# Picking a crystal by its work function from among films with (100) faces

Which of 13 films with (100) faces has a work function of 3.41 eV, within 0.04 eV? I calculated the work function with r2SCAN+SOC in the unnamed plane-wave code, one candidate at a time. For each candidate, the mean nearest-neighbour distance is known from earlier calculations. Here are the values.

```
candidate,crystal structure,film,mean nearest-neighbour distance (Å)
BaAg2Ge2(100),I4/mmm,9.1 Å,2.730
Zr2TaGe2(100),P4/mbm,10.4 Å,2.678
YScSb(100),P4/nmm,4.3 Å,3.038
TiMo8(100),I4/mmm,9.4 Å,2.611
Ag3Sn(100),–,"7 Å, Ag at the surface",2.935
VRh8(100),I4/mmm,8.0 Å,2.571
LaMg2Zn2(100),I4/mmm,8.6 Å,2.729
YCu2Si2(100),I4/mmm,5.9 Å,2.462
Ir2SeO3(100),–,"9 Å, Se at the surface",2.017
CuAuSn(100),I4/mmm,4.1 Å,2.592
Zr2WSi2(100),P4/mbm,13.3 Å,2.573
Ta4W(100),I4/m,3.6 Å,2.666
ZnGaCuIr(100),I-4m2,9.5 Å,2.537
```

Among films with (100) faces, earlier results suggest that a larger mean nearest-neighbour distance mostly goes with a smaller work function. That gave me a way to choose.

The search opens with Ir2SeO3(100), whose work function turns out to be 5.18 eV. The result is above the target, so I picked Ag3Sn(100), whose mean nearest-neighbour distance is larger at 2.935 Å. It gives 4.39 eV. Since the value is too high, I chose YScSb(100), with a mean nearest-neighbour distance of 3.038 Å, which is larger. The result is 3.41 eV. So this is the crystal the search was meant to find.